At which biaxial strain in the (010) plane does the minimum direct gap of Mo2TeS3 (Imm2) come to 0.577 eV, within 0.010 eV? Calculations with LDA, carried out in CP2K 2026.2, are used to answer this. The geometries used here come from a relaxation carried out beforehand with PBE+D3(BJ). The settings for which runs can be made are limited to 0, +0.75, +1.5 and +2.25 %. Values between or beyond these cannot be calculated.

At 0 %, the first calculation yields 0.664 eV.
The first run, at the extreme setting, gave a value that was too high, which leaves only one direction open. The run at +0.75 % comes next and yields 0.578 eV.
The target is thus met within the tolerance, and the search concludes after two runs.